Finding a crystal with a given effective electron mass among crystals that contain cadmium

The question is this. Which of 10 crystals that contain cadmium has an effective electron mass of 0.152 mₑ, within 0.004 mₑ? The effective electron mass is calculated for one candidate at a time, with PBE+D3(BJ) in SIESTA.

For each candidate, the band gap has already been calculated. We collect these values here.

<table>
<tr><th>candidate</th><th>band gap (eV)</th></tr>
<tr><td>Mg4CdS5 (R3m)</td><td>2.436</td></tr>
<tr><td>Zn5CdS6 (P3m1)</td><td>1.872</td></tr>
<tr><td>Mg4CdSe5 (R3m)</td><td>1.818</td></tr>
<tr><td>Zn5Cd2HgS8 (Pm)</td><td>1.464</td></tr>
<tr><td>Cd7Se6S (Imm2)</td><td>0.727</td></tr>
<tr><td>Mg4CdTe5 (R3m)</td><td>1.851</td></tr>
<tr><td>ZnCdGeO4 (Pmma)</td><td>0.569</td></tr>
<tr><td>Cd6Te4SeS (C222)</td><td>0.667</td></tr>
<tr><td>Zn2Cd2SeS3 (P3m1)</td><td>0.889</td></tr>
<tr><td>Cd3TeSeS (Cc)</td><td>0.625</td></tr>
</table>

Earlier results suggest a rule that holds for crystals that contain cadmium. Where the band gap is larger, the effective electron mass is mostly larger as well. We follow this rule in choosing candidates.

The search starts with Mg4CdS5, which gives 0.238 mₑ. Too high. We move to a smaller band gap and select Zn5Cd2HgS8, with 1.464 eV. There the value is 0.155 mₑ. With this result the target is met. The search ends here.